This brief seeks the biaxial strain in the (010) plane that brings the density of SnPb2Te2Se (Imm2) to 7.750 g/cm³ within 0.020 g/cm³, using PBEsol in VASP 6.6.1. Runs can be performed only at -1.6, -0.8, 0, +0.8 and +1.6 %.

The first run, at −0.8 %, gives 7.877 g/cm³.

Because stretching a crystal usually lowers its density, a value that is too high points towards 0 %. That setting yields 7.759 g/cm³.

This is within the tolerance, so the search ends.